### Searching crystals of space group Pm for a target Young's modulus

The question is which of 13 crystals of space group Pm has a Young's modulus of 174 GPa within 6 GPa. To answer it, we calculate the Young's modulus with SevenNet-0 in SevenNet 0.13.0, taking the candidates one by one.

From earlier calculations we already know the mean nearest-neighbour distance of each candidate, as listed in the following table.

```
candidate    mean nearest-neighbour distance (Å)
Ni6Si5Ge                                    2.35
PdPt2IrSi4                                  2.43
Ni8Si3Ge5                                   2.34
Mg2Hg2Te3Se                                 2.74
HfCo2PtSi4                                  2.38
HfCo2NiSi4                                  2.37
HfCo2PdSi4                                  2.38
GdY3Al4O12                                  1.99
Mn3CoB4                                     1.96
NiPdPt2Si4                                  2.41
Ta2W2Si5Ge3                                 2.64
AlGa3In4N8                                  2.01
ZrHfGe2O8                                   1.86
```

Earlier results for crystals of space group Pm show that those with a larger mean nearest-neighbour distance mostly have a lower Young's modulus, and this guides our choice among the candidates.

The first candidate is Ni8Si3Ge5, and the calculation gives a Young's modulus of 90 GPa.

Since the value is too low, the search turns to a smaller mean nearest-neighbour distance, choosing GdY3Al4O12 (1.99 Å). It gives 248 GPa.

As the last result is too high, we pick AlGa3In4N8, whose mean nearest-neighbour distance of 2.01 Å is larger, and find 172 GPa.

This crystal thus meets the target of 174 GPa within the tolerance, and the search is complete after three runs.